**Search over share of Al replaced by In for the density of Al6SbAs3P2 (Cm)**

Sought: the share of Al replaced by In that gives Al6SbAs3P2 (Cm) a density of 3.82 g/cm³ ± 0.09 g/cm³. Method: r2SCAN. Program: the unnamed code. Calculations are available only at 0, 16.7, 66.7, 83.3 and 100 %.

Run 1: 83.3 %, result 5.08 g/cm³. This is too high. The direction of the dependence is not yet known, so a second run is made at 16.7 %. It gives 3.81 g/cm³. The deviation from the target 3.82 g/cm³ is within the tolerance, so the search stops here.